This search looks among 11 films with (10-10) faces for one with a surface energy of 0.862 J/m², within 0.100 J/m². Candidates are calculated one by one with LDA in VASP 6.6.1.

For each candidate, earlier calculations provide the mean nearest-neighbour distance. These values are given in the table.

| candidate | crystal structure | film | mean nearest-neighbour distance (Å) |
|---|---|---|---|
| TiO(10-10) | P-62m | 7.1 Å | 1.990 |
| LiAuSn2(10-10) | P-3m1 | 14.9 Å | 2.650 |
| Ag2F(10-10) | CdI2 type | 5.0 Å | 2.323 |
| ScAlN2(10-10) | R-3m | 5.2 Å | 1.917 |
| TaVC2(10-10) | R-3m | 5.2 Å | 1.951 |
| Hf2CN(10-10) | P-3m1 | 10.9 Å | 2.212 |
| MgS(10-10) | P6_3mc | 6.9 Å | 2.354 |
| CoSn(10-10) | P6/mmm | 14.9 Å | 2.524 |
| InNi(10-10) | P6/mmm | 14.8 Å | 2.527 |
| CdTe(10-10) | wurtzite | 3.9 Å | 2.721 |
| PtIr(10-10) | R-3m | 6.3 Å | 2.611 |

We choose candidates using a trend in earlier results for films with (10-10) faces. In these, the surface energy is mostly lower when the mean nearest-neighbour distance is larger. We start with ScAlN2(10-10), which gives 3.159 J/m². This is too high, so the next candidate has a larger mean nearest-neighbour distance: CoSn(10-10), with 2.524 Å. It gives 1.779 J/m². Too high. A crystal with a larger mean nearest-neighbour distance is next. CdTe(10-10) has 2.721 Å and gives 0.292 J/m². A linear estimate from the last two results gives a mean nearest-neighbour distance of about 2.645 Å. The closest remaining candidate is LiAuSn2(10-10), at 2.650 Å. It gives 0.829 J/m². The result is close enough to the target of 0.862 J/m². This crystal is the answer, found after four runs.